At which biaxial strain in its plane does the ionisation energy of WTeSe (single layer) come to 5.00 eV, within 0.01 eV? This is determined here with HSE06@PBE calculations carried out in GPAW 26.7.0. Before these calculations, the structures were relaxed with a different method, r2SCAN. The calculations are possible at the settings -2.4, -1.2, 0, +1.2 and +2.4 % and at no others.

Starting at 0 %, the calculation returns 4.95 eV.

This falls short of the target. To learn which way the setting has to go, a second run is made at -2.4 %, giving 4.87 eV.

A linear estimate from the last two points puts the target at roughly +1.5 %. The next run is therefore made at +1.2 %, the nearest available setting, and gives 5.00 eV.

This is within the tolerance, and the search ends here after three runs.